The question to be answered is which of 11 crystals of three elements has a transverse speed of sound of 3.1 km/s, within 0.1 km/s. The transverse speed of sound is calculated for one candidate at a time with PBE in VASP 6.6.1.

The table below lists the volume per atom of the candidates, taken from earlier calculations.

```
candidate,volume per atom (Å³)
WMoSb2 (P-6m2),20.0
Mg3SO2 (P-3m1),12.1
Zn2CdSe3 (P3m1),25.6
AlAgTe2 (P-3m1),25.4
ScTaO4 (I-4m2),13.5
ScIn3O6 (R3),13.0
Al2SbAs (Pmm2),26.7
Nb3MoN4 (Pm-3m),10.6
BaBe3O4 (P-62c),11.1
SiGe5N8 (F-43m),9.9
Sr2AsH (P4/mmm),26.7
```

Earlier results for crystals of three elements show a tendency for a larger volume per atom to go with a lower transverse speed of sound, and this tendency guides the search.

For AlAgTe2, taken first, the transverse speed of sound comes out as 1.3 km/s.

This is too low, so a crystal with a smaller volume per atom is taken next: ScTaO4, whose volume per atom is 13.5 Å³. It gives 3.1 km/s.

This result is within the tolerance of the target, so the search among the crystals is complete.